# Matching a required maximum zone-centre phonon frequency without LO shift within crystals of four elements

Goal: pick, from 12 crystals of four elements, a crystal with a maximum zone-centre phonon frequency without LO shift of 665.1 cm⁻¹ within 20.0 cm⁻¹. The maximum zone-centre phonon frequency without LO shift comes from PET-OMat-S runs in UPET, one candidate at a time. For each candidate, the mean nearest-neighbour distance is known from earlier calculations and appears in the following table.

| candidate | structure | mean nearest-neighbour distance (Å) |
|---|---|---|
| TaWSi2Ge2 | C2 | 2.58 |
| Mn2Fe2Ni3Pt | Amm2 | 2.53 |
| ZrHfWMo3 | R3m | 2.84 |
| TaMnAlNi | F-43m | 2.59 |
| AlAgPtRh | Pmmm | 2.72 |
| TiTa4NbC4 | C2/m | 2.17 |
| Nb8GaNi2Si | P422 | 2.59 |
| BaZrGa2O6 | P4/mmm | 2.08 |
| Al4CoNiPt2 | I4mm | 2.54 |
| Mg5TeSeS3 | R3m | 2.52 |
| HfTi2VSi4 | Pmmm | 2.58 |
| CuRuBC | Amm2 | 1.89 |

Earlier results show a trend within crystals of four elements. A larger mean nearest-neighbour distance mostly comes with a lower maximum zone-centre phonon frequency without LO shift, which points to the next candidate.

The search begins with Mn2Fe2Ni3Pt. Its maximum zone-centre phonon frequency without LO shift comes out at 283.2 cm⁻¹.

The value undershoots, so we select BaZrGa2O6, whose mean nearest-neighbour distance of 2.08 Å is smaller. This gives 758.4 cm⁻¹.

From the last two results, a linear estimate gives a mean nearest-neighbour distance of about 2.17 Å. The closest candidate left is TiTa4NbC4 (2.17 Å), which gives 678.6 cm⁻¹.

This crystal satisfies the target of 665.1 cm⁻¹ within the tolerance, and the search closes after three runs.